Minimum direct gap across crystals of space group C2

We look for a crystal among 14 crystals of space group C2 with a minimum direct gap of 1.39 eV. A deviation of up to 0.10 eV is accepted. Each candidate is calculated separately with Quantum ESPRESSO at the PBEsol level. We already have formation energies for all candidates from earlier calculations. They are listed below.

| candidate | formation energy (eV/atom) |
|---|---|
| ScHf2AlO7 | -3.3908 |
| LiAl4Ag3O8 | -2.0793 |
| YScTi2O7 | -3.3976 |
| YSc2AlN4 | -1.7153 |
| AuAsP2S7 | -0.0614 |
| ZrSi2O6 | -2.9749 |
| YSc2Ga3N6 | -1.0154 |
| Si4GeSnO12 | -2.4110 |
| Sc6AlGaN8 | -1.7270 |
| Al5Ga2As7 | -0.3990 |
| YSc2In3N6 | -0.9036 |
| Al2In5N7 | -0.4201 |
| GeSnO4 | -1.4887 |
| AlAgAs2P2 | -0.0790 |

Among crystals of space group C2, a higher formation energy mostly goes with a smaller minimum direct gap. This comes from earlier results. It helps us pick the next candidate.

The first candidate is AlAgAs2P2. Its minimum direct gap comes out as 1.15 eV.

Too low. We move to a lower formation energy and try Al5Ga2As7 (-0.3990 eV/atom). The result is 1.39 eV.

This crystal meets the target of 1.39 eV within the tolerance. We stop here, after two runs.